The transverse speed of sound across crystals of space group P1: looking for a given value

The goal is to find which of 13 crystals of space group P1 has a transverse speed of sound of 3.5 km/s, within 0.1 km/s. The transverse speed of sound is calculated with MACE-MPA-0+D3(BJ) in MACE, one candidate at a time. The table below lists the mean nearest-neighbour distance of each candidate. These values come from earlier calculations.

```
candidate       mean nearest-neighbour distance (Å)
TiVP4O14                                       1.57
TiSi2GeN4O2                                    1.71
YScSiGeO7                                      1.77
CaAlGa3O7                                      1.85
Ge2SnS5O                                       2.11
MgZn3Si2Ge2O12                                 1.76
Al3Ga2InAs2P4                                  2.39
SiGe3N4O2                                      1.74
AlGa2In3N6                                     1.97
SiGe2PbN4O2                                    1.77
NaLiY2S4                                       2.67
AlGa5Sb2As4                                    2.49
In2CdSe3S                                      2.56
```

Among crystals of space group P1, a larger mean nearest-neighbour distance mostly goes with a lower transverse speed of sound. This is known from earlier results. It helps us choose the next candidate.

I started with SiGe2PbN4O2. The calculation gives 2.6 km/s.

The last result is below the target. So I looked for a smaller mean nearest-neighbour distance. TiVP4O14 has a mean nearest-neighbour distance of 1.57 Å and gives 3.5 km/s.

This crystal meets the target. No further candidates need to be checked.